Which of the crystals of space group P2_1/c has the wanted band gap

The task is to find which of 14 crystals of space group P2_1/c has a band gap of 2.5 eV, give or take 0.1 eV. Each candidate is calculated in turn with HSE06@PBE, using GPAW. The atomic positions and cell shapes come from an earlier relaxation with r2SCAN, a different method from the one used for the values themselves. The following table shows the mean atomic mass of each candidate, a property available before the search begins.

```
candidate	mean atomic mass (u)
GeSe2O6	36.29
TaIrO4	72.86
NaSb	72.38
Na2Zn2O3	32.11
TlBS3	62.27
NbAlO4	30.65
Ge2O3	38.65
K2GeBr6	70.03
KSb	80.43
Rb2SnI6	116.78
PbSe2O5	55.64
NbGaO4	37.77
SrSnS2	67.61
K2SnBr6	75.15
```

For crystals of space group P2_1/c, earlier results suggest a useful rule: where the mean atomic mass is higher, the band gap is mostly smaller. This helps decide which candidate to try.

1. First in line is K2GeBr6, with a result of 2.0 eV.
2. Too low, so we move to a lower mean atomic mass. The choice is TlBS3, whose mean atomic mass is 62.27 u, and its result is 2.5 eV.

This is close enough to the target of 2.5 eV, so this crystal is the one the search was looking for, found after two runs.